To find which of 12 films that contain phosphorus reached an electron affinity of 4.37 eV, within 0.05 eV, candidates were calculated singly with HSE06@PBE in GPAW 26.7.0. The atomic positions and cells came from an earlier relaxation with PBE. For each candidate, the band gap was known from previous calculations. These values are collected in the following table.

| candidate | crystal structure | film | band gap (eV) |
|---|---|---|---|
| AlIn2AsP2(11-20) | P3m1 | 10.4 Å | 1.72 |
| Mg2PCl(11-20) | P3m1 | 7.9 Å | 2.29 |
| GaBPN(11-20) | R3m | 9.6 Å | 1.77 |
| Al4GaP5(100) | I-4 | 4.4 Å | 1.32 |
| ZnP2(001) | P2_1/c | 3.7 Å | 1.45 |
| K3GaP2(110) | C2/c | 21.8 Å | 1.76 |
| Ga4In2SbAsP4(100) | – | 8 Å, Sb at the surface | 1.79 |
| Al10Ga5As9P6(100) | – | 10 Å, P at the surface | 1.56 |
| Ga2SbP(11-20) | – | 8 Å, Sb at the surface | 1.83 |
| In3AsP2(11-20) | P3m1 | 6.4 Å | 1.21 |
| AlGa2P3(010) | – | 12 Å, P at the surface | 1.87 |
| InP(110) | zinc blende | 4.2 Å | 2.46 |

For films that contain phosphorus, earlier results suggested that a larger band gap usually meant a smaller electron affinity, so the search followed that lead.

First came GaBPN(11-20), and its electron affinity turned out to be 3.82 eV.

With the result too low, the next pick was ZnP2(001), whose band gap was smaller at 1.45 eV. It gave 4.30 eV.

A straight line through the last two results put the target at a band gap of about 1.40 eV. Of the remaining candidates, Al4GaP5(100) came nearest, with 1.32 eV, and it gave 4.87 eV.

That was where the search stopped. Both the earlier results and the guiding rule pointed to a band gap between 1.32 eV and 1.45 eV, but none of the remaining candidates sat in that window. ZnP2(001) had come closest, at 4.30 eV.